At which biaxial strain in the (001) plane does the volume per atom of Cu2O (Pn-3m) come to 12.93 Å³, within 0.01 Å³? To answer this, rigid-ion Morse calculations are run in LAMMPS at several settings. Calculations are possible at 0, +0.8, +1.6 and +2.4 %. Settings in between these values are not covered.

A first run is made at 0 %. It gives 12.98 Å³. Because the first run was made at an extreme setting and came out too high, every remaining choice lies on one side of it. The workflow therefore moves to +0.8 %, and this run returns 12.96 Å³. Since the result moved toward the target but fell short, the next setting is +2.4 %, further in the same direction. It gives 12.88 Å³. From the last two runs, a linear estimate puts the target at about +1.40 %. The run is made at +1.6 %, the nearest available setting, and gives 12.92 Å³. That is close enough to the target of 12.93 Å³, and the search stops after four runs.